The question is at which biaxial strain in the (001) plane the minimum direct gap of Sc5AlN6 (C2/m) reaches 0.65 eV, within 0.01 eV. I answered it with PBE calculations in VASP. Any run would have to use one of -0.8, 0, +0.8 and +1.6 %.

At 0 %, the first result is 0.71 eV. That lies above the target. A second run at +1.6 % was needed to find the direction. It gives 0.65 eV. This one is within the tolerance. The search is finished.